We search 9 crystals that contain chlorine for one with a minimum direct gap of 3.147 eV. A deviation of up to 0.100 eV is accepted. Each candidate is calculated in turn with PBE0@PBE in GPAW 26.7.0. All structures had already been relaxed with PBE. This is a different method from the one used for the values. The table below lists the mean atomic mass of each candidate. These values are already known.

| candidate | structure | mean atomic mass (u) |
|---|---|---|
| K5ICl4 | P4/mmm | 46.42 |
| Cs2NaLuCl6 | Fm-3m | 67.65 |
| Cs2InAgCl6 | Fm-3m | 70.12 |
| Li2HClO | Pnma | 13.27 |
| Sr2ClF3 | R3m | 44.61 |
| NaCl | rock salt | 29.22 |
| LiAgCl2 | P4/mmm | 46.43 |
| CsClO4 | F-43m | 38.73 |
| Cs2LaAgCl6 | Fm-3m | 72.53 |

Earlier results for crystals that contain chlorine show a pattern. Those with a higher mean atomic mass mostly have a smaller minimum direct gap. This guides our choice among them. First, NaCl is calculated. Its minimum direct gap is 7.096 eV. This result is too high. A crystal with a higher mean atomic mass is tried next. That is Cs2InAgCl6, with a mean atomic mass of 70.12 u. It gives 3.160 eV. The result lies within the tolerance. So this is the crystal sought.